Calculations with PBE in VASP are used to establish the biaxial strain in the (001) plane that gives PtIrSiGe (Pm) a strain normal to the plane of 3.2 %, to within 0.3 %. Runs are limited to the following settings: -3, -1.5, +1.5 and +3 %.

The initial run is carried out at +3 % and gives -2.9 %. The current value being too low, the next setting is taken on the side indicated by the fact that a crystal that is stretched in a plane usually gets thinner across it. At -1.5 %, 1.5 % is found.

From a straight line through the two latest points, the target is expected at about -3.2 %. A run at -3 %, the nearest possible setting, gives 3.2 %. Agreement with the target within the tolerance is reached, and the search is closed, three runs having been made.